Our task is to find the pressure for which the volume per atom of Ti (hcp) comes to 15.25 Å³, allowing a deviation of 0.09 Å³. The calculations are done with PBEsol in VASP 6.6.1. Keep in mind that the search is limited to the settings 0, 4, 8, 12 and 16 GPa, because runs can only be carried out at these.

At 8 GPa, the starting point, the calculation yields 15.65 Å³. The result so far is too high. Since pressure lowers the volume per atom, the next setting should lie on the side that corrects this, so we ran 12 GPa, which gave 15.25 Å³. That is close enough to the target of 15.25 Å³, and no further runs were needed. In total the search took two runs.